The search covers 10 crystals that contain cobalt, looking for a volume per atom of 14.69 Å³ within 0.20 Å³. I calculated the volume per atom for one candidate at a time, with r2SCAN in the unnamed code.

Before starting, we already had the mean atomic mass for all candidates, given in the following table.

```
candidate               mean atomic mass (u)
MnCoNi4Pt2Mo8 (I4/mmm)                 94.15
CoPdRu2Si2 (P-6m2)                     70.61
NbCoMo (Ima2)                          82.60
Co2NiTe4 (spinel)                      98.14
CoPt3Si2Ge2 (Pm)                      105.70
Co3TeO6 (R3)                           40.04
CaCo2O4 (Pnma)                         31.71
Co4Si3Ge (P2_1)                        49.08
Al2CoAu (Heusler)                      77.47
CoNi3Cu4 (R3m)                         61.15
```

A helpful pattern from earlier work on crystals that contain cobalt is that those with a higher mean atomic mass mostly have a larger volume per atom. We can use that to decide which candidate to try.

For the first run I took CaCo2O4, and the result is 9.29 Å³. The result is below the target. I therefore moved to a crystal with a higher mean atomic mass, namely CoPdRu2Si2 (70.61 u), which gives 12.77 Å³. Drawing a straight line through the last two points, the target should lie near a mean atomic mass of 92.07 u. The closest remaining candidate is MnCoNi4Pt2Mo8 at 94.15 u, which gives 13.52 Å³. This is less than the target, which points toward a higher mean atomic mass. CoPt3Si2Ge2, with 105.70 u, gives 14.77 Å³. This crystal is the answer, since its result is within the tolerance of the target.